**ScAl2InN4 (Imma): the share of Al replaced by Ga required for a given formation energy**

What share of Al replaced by Ga brings the formation energy of ScAl2InN4 (Imma) to -1.0322 eV/atom, within 0.0300 eV/atom? This was settled by calculations with PET-MAD-S 1.6, using UPET. Only 0, 25, 50, 75 and 100 % are available as settings for these runs.

A first run was made at 100 % and gave -0.5988 eV/atom.

Since the first run already used an extreme setting and its value came out too high, the search could only continue in one direction. The next run was made at 75 %, which gave -0.7398 eV/atom.

From a straight line through the last two runs, the target is expected at about 23 %. The closest available setting is 25 %, and it gave -1.0315 eV/atom.

This agrees with the target of -1.0322 eV/atom within the tolerance. In total, three runs were made.